For AlBN2 (C2/m), the aim is to locate the pressure at which the band gap equals 2.66 eV within 0.03 eV. The runs below were done with rev-vdW-DF2 in VASP. Calculations for this entry are available only at 0, 1.5, 3 and 4.5 GPa.

The opening run is made at 0 GPa and comes out at 2.95 eV. Too high at the extreme setting, so the next run moves inward. At 1.5 GPa the result is 2.89 eV. That moved toward the target without reaching it. Going further, to 3 GPa, gives 2.65 eV. This meets the target of 2.66 eV within the tolerance, and the search is complete. Between the runs, the value should pass through exactly 2.66 eV at about 2.94 GPa.